The aim is to find, among 12 films that contain aluminium, a crystal whose ionisation energy is within 0.02 eV of 5.70 eV. Each candidate is calculated in turn with SCAN in GPAW 26.7.0. Structural relaxation was carried out beforehand with PBE.

The table lists the band gap of each candidate from previous calculations.

| candidate | crystal structure | film | band gap (eV) |
|---|---|---|---|
| AlGa2As2P(11-20) | P3m1 | 4.0 Å | 2.1 |
| ScAlN2(110) | P4/mmm | 4.3 Å | 1.4 |
| AlGa2As3(11-20) | P3m1 | 6.1 Å | 0.5 |
| Al3As2P(11-20) | P3m1 | 8.0 Å | 1.5 |
| Al3GaAs3P(010) | Cm | 4.0 Å | 2.2 |
| AlGa2AsP2(11-20) | P3m1 | 4.0 Å | 2.2 |
| GaAlP2(11-20) | P3m1 | 7.8 Å | 2.1 |
| AlN(10-10) | wurtzite | 10.8 Å | 3.1 |
| Al6As5P(10-10) | P31m | 12.0 Å | 1.9 |
| Ga3AlAs4(010) | Cm | 6.1 Å | 1.1 |
| AlGa4P5(010) | Imm2 | 9.7 Å | 1.3 |
| Al2Ga3As5(100) | Imm2 | 4.1 Å | 2.0 |

Previous results for films that contain aluminium link a larger band gap mostly to a higher ionisation energy, and the choice is based on this. The search begins with GaAlP2(11-20), with an ionisation energy of 5.99 eV. Being too high, the result calls for a smaller band gap. Al6As5P(10-10), with 1.9 eV, gives 5.71 eV. It is thus the crystal sought, identified after two runs.